The aim was to find the pressure at which the change in volume per atom of LaLuAl2O6 (P-3m1) reached -2.571 %, within 0.300 %. Calculations with PBEsol in VASP were used. Runs were possible only at 5, 10, 15 and 20 GPa.

A first calculation at 10 GPa returned -5.129 %.
One run below the target left the direction open, so the next was made at 15 GPa. It gave -7.256 %.
A straight line through the two latest runs gave about 4.0 GPa for the target, so the next run was at 5 GPa, the closest available. It gave -2.736 %.
This was close enough to -2.571 % to end the search. In total it took three runs.